Among 10 crystals of four elements, we want one whose Debye temperature is 305.69 K, within 10.00 K. The Debye temperature is calculated for each candidate in turn, with SevenNet-l3i5 in SevenNet.

Here is the known mean atomic mass for every candidate.

| candidate | mean atomic mass (u) |
|---|---|
| ZrHf2SnO8 (Cm) | 57.9 |
| TiZn2GeO6 (R3) | 34.7 |
| Mg4GaCuO6 (P2/m) | 27.2 |
| Sc2HfSiO7 (Cm) | 37.1 |
| YSc2GaN4 (I4/mmm) | 38.1 |
| Al4SeCN2 (I-42m) | 28.4 |
| Pd2PtRuSi4 (Pm) | 77.7 |
| AlGaFePd (P4mm) | 64.7 |
| ZrHfNbN3 (I4mm) | 67.4 |
| AlGaIn2O6 (P-6m2) | 42.2 |

The choice is guided by earlier results for crystals of four elements, where a higher mean atomic mass usually came with a lower Debye temperature.

Our first run is on YSc2GaN4, which gives 661.73 K.

Above target, so on to ZrHfNbN3, where the mean atomic mass is higher (67.4 u). It gives 489.30 K.

Since the value is too high, we try Pd2PtRuSi4, which has a higher mean atomic mass of 77.7 u. Result: 311.89 K.

This crystal fits the requirement, which wraps up the search after three runs.